**Tuning the mean nearest-neighbour distance of BAs (zinc blende) by strain along [111] under uniaxial stress**

The question is at which strain along [111] under uniaxial stress the mean nearest-neighbour distance of BAs (zinc blende) reaches 2.066 Å, within 0.001 Å. Calculations with PBE+D3(BJ) in VASP answer it. Runs are available only at 0, +1.5, +3 and +4.5 %.

Starting at +1.5 %, the calculation gives 2.070 Å. The last result was too high. The next setting was chosen on the side indicated by a known effect. That effect is that stretching a crystal usually moves its atoms apart. With 0 %, the value is 2.066 Å. No further runs are needed. The tolerance is met.